We want to find the strain along [110] under uniaxial stress that brings the uniaxial stress of Ba2ZrTiO6 (P4/mmm) to -2.3 GPa, within 0.4 GPa. The uniaxial stress is calculated with r2SCAN, using VASP 6.6.1. The available settings are limited to -1.6, -0.8, +0.8 and +1.6 %, and no runs are possible between or beyond them.

At -1.6 %, the first calculation gives -4.4 GPa.

With the result too low, the choice of the next setting follows from the fact that more stretching needs more tensile stress. Running -0.8 % gives -2.1 GPa.

That result is close enough to -2.3 GPa, and the search stops.

An interpolation between the runs gives about -0.870 % as the setting for exactly -2.3 GPa.